Here we search for the strain along [111] under uniaxial stress that brings the minimum direct gap of AlB3P4 (P-43m) to 0.57 eV within 0.02 eV, using PBE in ABINIT 10.8.3. The crystal structures were relaxed beforehand with a different method, LDA. Keep in mind that runs are possible only at 0, +1.5, +3 and +4.5 %.

Our first calculation is at +3 %. It gives 0.68 eV. We are above the target and need a second point to find the direction. At +4.5 % the result is 0.56 eV. That is within the tolerance, and the search ends here. If we interpolate between the runs, the value of exactly 0.57 eV falls at about +4.38 %.